We want the biaxial strain in the (11-20) plane that brings the in-plane stress of WMo2N3 (P-6m2) to -13.5 GPa, to within 1.0 GPa. Calculations with PET-OMat-S in UPET are used to find it. Calculations are available only at the following settings: -2, -1, +1 and +2 %.

The first run, at +2 %, gives 13.8 GPa.
The current value is too high. Since more stretching needs more tensile stress, the next setting has to lie on the side that corrects this, which is -1 %. It gives -6.7 GPa.
Fitting a straight line to the last two runs places the target at about -2.0 %. We take -2 %, the nearest available setting, which yields -13.3 GPa.
This meets the target within the tolerance, and the search is complete after three runs.